### Matching a wanted effective electron mass among crystals of space group P-62m

Which of 12 crystals of space group P-62m has an effective electron mass of 0.352 mₑ, within 0.010 mₑ? We calculate the effective electron mass for one candidate at a time, with r2SCAN in GPAW.

For each candidate, the band gap from earlier calculations is listed below.

```
candidate	band gap (eV)
K5AgSe3	1.45
K5CuSe3	0.89
K5LiSe3	1.84
CsKS2	1.92
KS	1.78
CsS	1.87
K5NaTe3	1.56
K5NaS3	1.89
Cs5NaSe3	1.59
Rb5NaSe3	1.52
Rb5AgTe3	1.41
NaCaP	1.75
```

Earlier results for crystals of space group P-62m show that those with a larger band gap mostly have a larger effective electron mass. This guides the choice. Run 1, Rb5NaSe3: 0.302 mₑ. This is too low, so next is a crystal with a larger band gap: Cs5NaSe3, with 1.59 eV. It gives 0.354 mₑ. This crystal is therefore the one looked for. Search complete after two runs.